**The formation energy of crystals of space group Cm that contain carbon and the search for a match**

Among 10 crystals of space group Cm that contain carbon, we seek one whose formation energy is 0.4133 eV/atom, within 0.0500 eV/atom. Calculations with r2SCAN in VASP check the candidates one at a time. The volume per atom of every candidate is already known from earlier calculations. Here they are.

```
candidate  volume per atom (Å³)
Hf2Ta4WC7                  11.4
Si3Ge5C2                   17.0
Ge5SnC6                    12.6
Si2GeSnC2                  15.2
Si3GeSnC                   18.9
Ti2Ta4WC7                  10.8
TaNb2W3C5                  11.7
Zr2Ta4WC7                  11.5
Hf5P2CN2                   14.3
SiSnPbC                    22.3
```

The choice follows a trend seen in earlier results for crystals of space group Cm that contain carbon. In these crystals, the formation energy mostly rises with the volume per atom. A larger volume per atom usually means a higher formation energy. The first candidate is Si3Ge5C2. Its formation energy comes out at 0.3465 eV/atom. The result is below the target. We turn to a crystal with a larger volume per atom: Si3GeSnC, at 18.9 Å³. Its result is 0.3853 eV/atom. Si3GeSnC meets the target of 0.4133 eV/atom, with 0.3853 eV/atom. The search took two runs.